### Choice of biaxial strain in the (100) plane for a target in-plane stress in CoNi3Si8 (C2/m)

At what biaxial strain in the (100) plane does CoNi3Si8 (C2/m) have an in-plane stress of -7.00 GPa, to within 0.60 GPa? I find out with calculations in SIESTA, using vdW-DF-C09. For this question I am restricted to runs at -2, -1, +1 and +2 %.

The first run, at +1 %, gives 2.98 GPa.

Because more stretching needs more tensile stress, a value that is too high tells me which side to search. I choose -2 % and obtain -6.74 GPa. The result falls inside the tolerance, and I stop the search at this point.